We looked for the biaxial strain in the (0001) plane at which the volume per atom of GaIn5P6 (P3m1) comes to 23.8 Å³, give or take 0.1 Å³. All runs were done with PBEsol in VASP. We only have calculations at -2, -1, 0, +1 and +2 %, so those are the settings to choose from.

Starting at -1 %, we get 24.1 Å³.

The value so far is too high. Since stretching a crystal usually gives it more volume, the next setting to try is -2 %, which gives 23.8 Å³. That result is within the tolerance, which ends the search.